Here is the question. At which strain along [0001] under uniaxial stress does the uniaxial stress of Al2Ga3As4P (R3m) reach 1.09 GPa, within 0.20 GPa? We answer it with GFN1-xTB calculations in tblite. Nothing between the listed points is computed. The available settings are -2, -1, +1 and +2 %.

First try: −2 %. That gives −2.01 GPa.

Right now we are too low. From physics, more stretching needs more tensile stress. So the next run should use −1 %. That run gives −0.99 GPa.

A linear estimate from the last two points puts the target near +1.0 %. We run at +1 %, the closest available setting. That gives 0.99 GPa.

This meets the target 1.09 GPa within the tolerance. No more runs are needed.